Calculations with optB88-vdW in CP2K were run to find the pressure that brought the lattice parameter c of GeO2 (P6_222) to 6.30 Å within 0.02 Å. No runs could be made outside the settings 0, 4, 8 and 12 GPa.

The first run, at 0 GPa, gave 5.97 Å. The search started from an end setting, where the value was found to be too low. This left settings on one side only. 8 GPa followed and yielded 6.13 Å. The step had not gone far enough. Going on to 12 GPa gave 6.30 Å. This satisfied the target value, 6.30 Å, within the tolerance. The search was stopped after three runs.